This search goes through 11 crystals that contain tin to find one whose band gap is 2.16 eV, within 0.09 eV. Candidates are run one at a time with PBEsol in GPAW 26.7.0. We start from the mean nearest-neighbour distance of the candidates, taken from earlier calculations and collected in the table below.

| candidate | mean nearest-neighbour distance (Å) |
|---|---|
| Ti2SnPb3O9 (P4mm) | 2.0478 |
| GeSn3Pb3 (Cm) | 2.7864 |
| TiSnPb2O6 (Pmm2) | 2.0467 |
| Ge5SnPb4 (Imm2) | 2.6999 |
| BaSnB2O6 (R-3) | 1.5807 |
| Ag3Au3Sn2 (Pmm2) | 2.8835 |
| Sc2SnPbO6 (R3) | 2.0943 |
| In2Pd9Sn (P-3m1) | 2.8028 |
| HfTi2SnO8 (Imm2) | 1.9686 |
| ZrHfSn2O6 (Fm-3m) | 2.2280 |
| Li2InSn (Heusler) | 2.9157 |

The search is guided by a trend seen in earlier results for crystals that contain tin. Those with a larger mean nearest-neighbour distance mostly have a smaller band gap.

The search begins with Li2InSn, whose band gap is 0.00 eV. Too low, so we choose a smaller mean nearest-neighbour distance. The next candidate is Sc2SnPbO6 (2.0943 Å), which gives 2.24 eV. This crystal therefore meets the target of 2.16 eV, and the search is complete after two runs.